Given 16 crystals that contain sulfur, we look for one whose density equals 3.000 g/cm³ within 0.200 g/cm³, calculating candidates one by one with PBE in CP2K 2026.2. The candidates and their known mean atomic masses:

```
candidate,structure,mean atomic mass (u)
GeSnSb4S8,Cm,66.8
LiZnPS4,I-4,33.1
TaNbW2S5O3,Cm,70.8
Mg2TeS,P-4m2,52.1
IrPS,Pmn2_1,85.1
LaSc2S4Br,P4/mmm,54.6
Sc2B2S5O,C2,28.8
Nb2ZnCdS7,C2,53.5
Hf3TiS8,Pmm2,70.0
W2SeS6O3,Cmmm,57.3
CdSO4,Pmn2_1,34.7
MgSn3S4,R-3m,63.6
TiCu2HgS4,I-42m,63.0
SnPb3S4,P4/mmm,108.6
ZrS,NiAs type,61.6
RbAgS,I4/mmm,75.1
```

Earlier results for crystals that contain sulfur show that those with a higher mean atomic mass mostly have a higher density. This guides the choice of the next candidate.

1. We begin with GeSnSb4S8 and obtain 4.133 g/cm³.
2. The result exceeds the target. We therefore choose LaSc2S4Br, whose mean atomic mass is lower (54.6 u), and obtain 3.052 g/cm³.

This crystal is the one sought, and the search ends.